This search looks for the pressure that brings the band gap of BaSrSeO (P4/mmm) to 1.593 eV. A deviation of up to 0.010 eV is accepted. All runs use PBEsol in GPAW 26.7.0. Calculations could be carried out at 0, 2, 4 and 6 GPa and at no other settings.

Run one is at 0 GPa, with a result of 1.619 eV.

Since the first setting lies at one end of the range, a result that is too high leaves only one side open. The search moves to 2 GPa. This run gives 1.556 eV. No setting meets the target of 1.593 eV. The neighbouring settings 0 GPa and 2 GPa give results on either side of it, but neither lies within the tolerance. The closer of the two is 0 GPa, with 1.619 eV. A straight line between the two results reaches the target at about 0.8 GPa.